Locating a desired value of density among crystals that contain nickel

The question is which of 11 crystals that contain nickel has a density of 8.4 g/cm³, within 0.2 g/cm³. The density is calculated with PET-OMat-S in UPET 0.3.1, one candidate at a time. The mean atomic mass of each candidate is already known and is listed in the following table.

```
candidate,mean atomic mass (u)
TbNi2B2C (I4/mmm),51.66
Lu2NiSi3 (P-6m2),82.15
MnNi6Pt5 (P4/mmm),115.21
Fe2NiSn (Ama2),72.27
NiCu4Ag2 (I4mm),75.52
Fe2CoNi (I4/mmm),57.33
Ni2CuAg (Heusler),72.20
Nb3Al7Ni2 (Fmmm),48.75
NiSi (P4/mmm),43.39
Na4MnNiCl8 (P2/m),34.94
ZrNi2 (cubic Laves),69.54
```

The choice was guided by earlier results for crystals that contain nickel, in which a higher mean atomic mass usually accompanied a higher density.

A calculation for NiCu4Ag2, the first candidate, yields 9.4 g/cm³.

Too high a value calls for a lower mean atomic mass, so ZrNi2, with 69.54 u, follows and gives 8.3 g/cm³.

Its result meets the target of 8.4 g/cm³ within the tolerance, which identifies it as the crystal sought.